The goal is the pressure at which BaO (NiAs type) has an effective electron mass of 0.447 mₑ, to within 0.004 mₑ. Each run uses TASK in GPAW. The structures were relaxed beforehand with HSE06. Calculations can be done for 0, 4, 8, 12 and 16 GPa and for no other setting.

We start at 0 GPa and get 0.527 mₑ. The value from the first run is too high. That run used an extreme setting, so every remaining setting lies on one side. We try 8 GPa next and get 0.480 mₑ.

Assuming a straight line through the last two runs, the target falls at about 13.6 GPa. The nearest setting, 12 GPa, gives 0.462 mₑ. By a linear estimate, the target lies at about 15.3 GPa. The closest available setting is 16 GPa, and it gives 0.447 mₑ. This is within the tolerance. The search ends.